The task: find among 9 crystals of four elements one whose minimum direct gap is 1.6 eV, within 0.1 eV. I worked through the candidates one at a time with HSE06@PBE in GPAW. I used crystal structures that had already been relaxed with PBE+D3(BJ). The mean atomic mass is already known for all candidates, as listed here:

| candidate | mean atomic mass (u) |
|---|---|
| MgHgBr2Cl2 (Cm) | 75.9 |
| LiAsNF (R3m) | 28.7 |
| Ga3In3Te2Se4 (Cm) | 93.7 |
| Al2SbPO8 (P222) | 27.9 |
| ZrHf2SeS5 (Cm) | 76.4 |
| AgBiTeSe (R3m) | 130.9 |
| ZrHfTeO3 (Pmm2) | 74.2 |
| W2Mo2Te3Se5 (P3m1) | 111.4 |
| Na2CaH2Cl2 (P4/mmm) | 22.7 |

Earlier results offer a useful hint for crystals of four elements. Those with a higher mean atomic mass mostly have a smaller minimum direct gap, so I chose with that in mind.

I began with AgBiTeSe and got 1.3 eV. That is too low, so next comes a crystal with a lower mean atomic mass: W2Mo2Te3Se5, with 111.4 u. It gives 1.6 eV. This is the crystal I was looking for, and the search ends after two runs.